Which strain along [001] under uniaxial stress puts the minimum direct gap of TaNbO5 (Pmn2_1) at 2.87 eV, within 0.01 eV? Calculations with PBEsol in GPAW settle it. Runs are only available at -3, -1.5, 0, +1.5 and +3 %.

I started at -3 % and got 2.98 eV. The value from the first run, at the edge of the available settings, is too high. That leaves one direction only, and 0 % gives 2.89 eV.

That moved the right way but too little. At +1.5 % I get 2.87 eV. Close enough to 2.87 eV, so that ends the search after three runs.